At which pressure does the lattice parameter a of Cd5Te4Se (I4/mmm) reach 4.119 Å, within 0.004 Å? We answer this with PBEsol calculations in VASP. The choice of setting is limited to 0, 1, 2, 3 and 4 GPa.

The search begins at 1 GPa, which gives 4.170 Å. The value so far is too high. Since pressure usually shortens the lattice parameters, the next setting is 3 GPa. It gives 4.129 Å. We go further in the same direction, to 4 GPa. The result is 4.111 Å. The search ends without a match. The target of 4.119 Å sits between the results for 3 GPa and 4 GPa. These settings are adjacent, and neither result is close enough. The best is 4 GPa, giving 4.111 Å. Interpolating linearly gives an estimate of about 3.6 GPa.